I tried to determine the strain along [111] under uniaxial stress at which BAs (zinc blende) reaches a lattice thermal conductivity at 300 K of 1141.92 W/(m K), allowing a deviation of 10.00 W/(m K). All runs were done with PBEsol in GPAW. Runs were possible only at 0, +1.2, +2.4 and +3.6 %, so I had to choose from these values.

At +2.4 %, where I began, the value came out as 1121.68 W/(m K). The first result was too low. To see which direction would bring it up, I also calculated at 0 % and got 1230.58 W/(m K). One of the runs at 0 % and +2.4 % was above the target and the other below, so I chose +1.2 % between them and got 1173.46 W/(m K). Neither +1.2 % nor +2.4 % gives a result within the tolerance of the target, although the target of 1141.92 W/(m K) lies between their results and the two settings are neighbours. The best I could get was 1121.68 W/(m K) with +2.4 %. A straight line between the two results reaches the target at roughly +1.9 %.